Finding the biaxial strain in its plane that gives NbReMo2S8 (single layer) a target electron affinity

This workflow looks for the biaxial strain in its plane that brings the electron affinity of NbReMo2S8 (single layer) to 4.670 eV, with a tolerance of 0.020 eV. The calculations use PBEsol in VASP 6.6.1. Calculations are possible at 0, +1, +2 and +3 %. Settings in between these values are not covered.

Starting at +1 %, the calculation returns 4.537 eV. The value so far is too low, but one run gives no direction. A second run at +2 % gives 4.664 eV. This value matches 4.670 eV within the tolerance, which ends the search.